# A chosen mean nearest-neighbour distance for CdPbSe2 (P4mm), reached by varying the pressure

The target for CdPbSe2 (P4mm) is a mean nearest-neighbour distance of 2.763 Å, within 0.001 Å. The setting to find is the pressure, and r2SCAN+rVV10 calculations in the unnamed plane-wave code are used for it. Only a fixed set of settings can be run here: 0, 1, 2 and 4 GPa.

At 4 GPa, the result is 2.759 Å. The value so far is too low. Since pressure usually brings the atoms closer together, the next setting to try is 2 GPa. It gives 2.760 Å.

The direction is right but the step was too short. Going further, to 0 GPa, gives 2.768 Å. The last two runs, joined by a straight line, point to about 1.2 GPa. So the next run is at 1 GPa, the nearest setting available, and it gives 2.763 Å. That is within the tolerance, so the search stops here.